## Finding a given mean nearest-neighbour distance among crystals that contain tantalum

The target is a mean nearest-neighbour distance of 2.534 Å, within 0.020 Å. The candidates are 9 crystals that contain tantalum. They are calculated one after the other with SevenNet-l3i5 in SevenNet. For guidance, here is the known mean atomic mass of each candidate:

| candidate | mean atomic mass (u) |
|---|---|
| Sr2TaAlO6 (P4/mcc) | 47.9 |
| Ta6SnSb (Pm-3) | 165.8 |
| TaSi2C3 (Imm2) | 45.5 |
| TaWMoAs2P (Cm) | 106.9 |
| Ba3TaPb2O9 (P4/mmm) | 76.8 |
| Sr2TaBiO6 (Pmm2) | 66.1 |
| Ta2Cd2O7 (Fd-3m) | 63.5 |
| LuMg2TaO6 (P4/mmm) | 50.1 |
| TaNb3P4 (Cm) | 72.9 |

Among crystals that contain tantalum, those with a higher mean atomic mass mostly have a larger mean nearest-neighbour distance. We use this trend to choose the next candidate.

LuMg2TaO6 is calculated first and gives 2.116 Å.

The value falls short. A higher mean atomic mass should help, so TaWMoAs2P (106.9 u) is next. It gives 2.530 Å.

The result matches the target within the tolerance. The search ends with this crystal after two runs.